We look for the biaxial strain in its plane that brings the mean nearest-neighbour distance of Tl2ICl (single layer) to 3.0720 Å, within 0.0030 Å, using rSCAN calculations in GPAW 26.7.0. Runs are possible only at the following settings: 0, +1.5, +3 and +6 %.

Starting at 0 %, the result is 3.0824 Å.

The value from the first run, taken at an end of the range, is too high. This leaves the settings on one side only, and +3 % comes next, giving 3.0495 Å.

By a straight line through the last two points, the target lies at about +0.9 %. +1.5 % is nearest and gives 3.0659 Å.

The search ends without a match. Between 0 % and +1.5 % the result passes through 3.0720 Å, but neither run falls within the tolerance. +1.5 % comes closest with 3.0659 Å, and a straight line between the two results suggests about +0.9 %.